## Finding the pressure that gives Ca2TaBiO6 (I4/m) the wanted band gap

At which pressure does Ca2TaBiO6 (I4/m) have a band gap of 2.306 eV? We accept a deviation of 0.008 eV. The calculations use LDA in SIESTA 5.4.2. Only the settings 0, 2.5, 5 and 10 GPa can be used for the runs.

The search starts at 0 GPa, with a result of 2.460 eV. The result of the first run, at an end setting, is too high. This leaves settings on one side only. So 5 GPa is the next choice. It gives 2.385 eV.

A linear estimate from the last two runs gives about 10.3 GPa. The nearest setting available is 10 GPa. There we get 2.308 eV. The result is within the tolerance. The search is done.